The task is to find a crystal with a Debye temperature of 129 K, within 20 K, among 11 crystals of space group I-4m2. Each candidate is calculated separately with SevenNet-l3i5 in SevenNet. The mean atomic mass of every candidate is already known. The table lists it.

```
candidate   mean atomic mass (u)
AlGa2Sb3                    88.6
ZnCd2S3                     64.4
HfTiSiGeO8                  37.9
LuNbSiGeO8                  41.4
ZnCd2Se3                    87.9
CdHg4Te5                   155.3
ZrHfGe2O8                   45.2
Zn3Te2S                     80.6
ZnCd2Te3                   112.2
WMoC                        97.3
Hf2SiSnO8                   52.6
```

Among crystals of space group I-4m2, a higher mean atomic mass has in earlier results mostly gone together with a lower Debye temperature. The search draws on this tendency.

1. The first candidate is WMoC. Its Debye temperature comes out as 353 K.
2. This is too high, so a crystal with a higher mean atomic mass comes next. It is CdHg4Te5, with a mean atomic mass of 155.3 u, and it gives 132 K.

This value is close enough to the target of 129 K. The search among the crystals ends here.